Question: which of 12 films that contain arsenic has an electron affinity of 4.43 eV, within 0.04 eV? We calculate the electron affinity with WC in SIESTA, one candidate at a time. The geometries come from an earlier relaxation with r2SCAN, not from the method used for the values.

For every candidate, the band gap is available from earlier calculations. They are listed below.

```
candidate,crystal structure,film,band gap (eV)
ZnSnAsP(010),Cc,12.2 Å,0.56
CuPbAsO4(010),P-1,11.4 Å,2.08
GaIn4As5(100),I-4,14.2 Å,0.80
Ga2In3As5(11-20),R3m,6.3 Å,0.47
GaAs(001),Pa-3,3.5 Å,1.72
AlGa2As3(11-20),P3m1,6.0 Å,0.32
In2AsP(11-20),R3m,6.3 Å,0.58
In5Sb2AsP2(11-20),R3m,4.4 Å,1.56
Ga5As3P2(100),Imm2,7.9 Å,1.11
AlGaInAs3(010),Imm2,4.1 Å,1.53
In3SbAsP(010),Cm,8.9 Å,1.07
SrCuAs(11-20),P6_3/mmc,8.4 Å,0.70
```

In earlier results for films that contain arsenic, band gap and electron affinity mostly move in opposite directions: a larger band gap, a smaller electron affinity. That tells us where to look.

Ga5As3P2(100) first. Its electron affinity is 3.92 eV.

Too low. So next a crystal with a smaller band gap: In2AsP(11-20), whose band gap is 0.58 eV. It gives 4.43 eV.

That fits, so the search stops with this crystal after two runs.